### Crystals that contain indium screened for a given effective electron mass

Calculations with PBE in VASP 6.6.1 were run one candidate at a time to find which of 11 crystals that contain indium had an effective electron mass of 0.48 mₑ, within 0.02 mₑ.

Earlier calculations had given the minimum direct gap for every candidate. The values were as follows.

| candidate | structure | minimum direct gap (eV) |
|---|---|---|
| Al3In2Sb4As | Imm2 | 0.316 |
| TaInO4 | Cmc2_1 | 2.157 |
| Ga5InN6 | Cm | 1.089 |
| AlGa3In2N6 | Cm | 0.985 |
| Ga3In2P5 | C2 | 1.033 |
| YGa9In2N12 | P1 | 1.183 |
| Y2AlGaIn2N6 | Pm | 1.369 |
| Al3GaIn4N8 | Cm | 0.712 |
| AlInCdO4 | R3m | 1.066 |
| Al2Ga5InP8 | Cm | 1.171 |
| InBiTeS2 | Imm2 | 1.429 |

Previous results for crystals that contain indium pointed to a larger effective electron mass in those with a larger minimum direct gap, and this served as the guide for the search.

The first candidate was Ga5InN6, whose effective electron mass came out at 0.12 mₑ. Since the value was too low, the next candidate had a larger minimum direct gap. This was Y2AlGaIn2N6, with a minimum direct gap of 1.369 eV, and it gave 0.16 mₑ. The value fell short of the target, so the search turned to a crystal with a larger minimum direct gap, TaInO4 at 2.157 eV. The result was 0.49 mₑ. This crystal met the requirement, and no further candidates were checked.